# Identification of a crystal with the required ionisation energy among films that contain indium

Which of 12 films that contain indium has an ionisation energy of 4.8 eV, within 0.1 eV? Candidates are calculated one after another with r2SCAN+rVV10 in the unnamed code.

From previous calculations, the band gap is available for each candidate. These values are given below.

| candidate | crystal structure | film | band gap (eV) |
|---|---|---|---|
| InAgS2(100) | Pna2_1 | 10.5 Å | 1.2 |
| YScInN3(110) | I4mm | 9.4 Å | 1.2 |
| AlInO3(10-10) | P6_3/mmc | 11.3 Å | 1.9 |
| ScInN2(110) | P4/mmm | 9.1 Å | 0.4 |
| ScInO3(0001) | R-3 | 9.5 Å | 3.5 |
| AlInCu2O4(10-10) | P-3m1 | 8.1 Å | 0.6 |
| InTlS2(100) | I4/mcm | 11.6 Å | 1.4 |
| ScAl2InO6(010) | P2_1/c | 10.3 Å | 2.6 |
| AlGaIn3P5(010) | Cm | 4.0 Å | 2.2 |
| InCuO2(11-20) | P6_3/mmc | 5.0 Å | 0.5 |
| InGaZnO4(11-20) | R3m | 8.4 Å | 1.9 |
| YSc2In2N5(010) | Imm2 | 4.6 Å | 1.3 |

Among films that contain indium, a larger band gap has mostly been found together with a higher ionisation energy in earlier calculations, and the search is guided accordingly.

1. For AlGaIn3P5(010), the first candidate, the ionisation energy comes out as 5.8 eV.
2. The result is too high. InTlS2(100), whose band gap is smaller at 1.4 eV, follows and gives 6.1 eV.
3. InTlS2(100) does not follow the rule of thumb, as its result moved away from the target. The band gap thus does not account for everything, and the search is continued. Since the value is too high, ScInN2(110) is calculated next for its smaller band gap of 0.4 eV. The result is 3.9 eV.
4. A linear estimate from the last two results places the target near a band gap of 0.8 eV. The closest remaining candidate, AlInCu2O4(10-10) at 0.6 eV, yields 4.8 eV.

With four runs made in total, this crystal is identified as the one sought.